The task is to find the pressure that brings the density of ZrTa7C8 (P2/m) to 13.517 g/cm³. A deviation of up to 0.020 g/cm³ is accepted. We use r2SCAN in GPAW 26.7.0. We can compute results at 0, 2.5, 5 and 7.5 GPa, and at no other setting.

We start at 0 GPa. The result is 13.325 g/cm³. The current result is too low. Because pressure raises the density, the search turned to 5 GPa, which gave 13.529 g/cm³. This meets the target of 13.517 g/cm³ within the tolerance. The search ends after two runs. An interpolation between the runs gives about 4.71 GPa for exactly 13.517 g/cm³.